The biaxial strain in the (001) plane at which the in-plane stress of Pt4Si3Ge (Cmc2_1) attains 2.62 GPa, within 0.30 GPa, was located by means of r2SCAN calculations in VASP 6.6.1. Runs are available at -1, -0.5, +0.5 and +1 % and at no other settings.

The first run was performed at +0.5 % and gave 1.40 GPa. The current result was too low, and given that more stretching needs more tensile stress, the appropriate next setting was +1 %. This run returned 2.77 GPa. With this value inside the tolerance, the search was concluded.